We want to find the pressure at which Sn2SeS3 (P3m1) has a maximum zone-centre phonon frequency without LO shift of 338.5 cm⁻¹, give or take 0.5 cm⁻¹. To get there, we run PBE+D3(BJ) in VASP. The runs are limited to 0, 1, 2 and 4 GPa, with nothing in between.

We start at 4 GPa and get 346.7 cm⁻¹. Too high on the first try, and that was at the end of the range, so there is nothing further in that direction. We go to 1 GPa, which comes out at 338.8 cm⁻¹. That lands inside the tolerance around the target of 338.5 cm⁻¹, so we stop.